The question here is the strain along [100] under uniaxial stress at which the band gap of W2Mo2Te7S (Pm) comes to 0.561 eV, within 0.008 eV. It is answered by calculations with PBE in ABINIT. The structures entering these calculations are those obtained earlier by relaxation with rev-vdW-DF2. Calculations can be done at -2, -1, 0, +1 and +2 % and at no other setting.

The search begins at 0 %, with a result of 0.644 eV. The result exceeds the target, and a single run gives no direction. A second run at -1 % yields 0.679 eV. A straight line through the two latest results crosses the target near +2.4 %. The closest available setting is +2 %, and it yields 0.555 eV. With this value the target of 0.561 eV is met, and no further run is needed.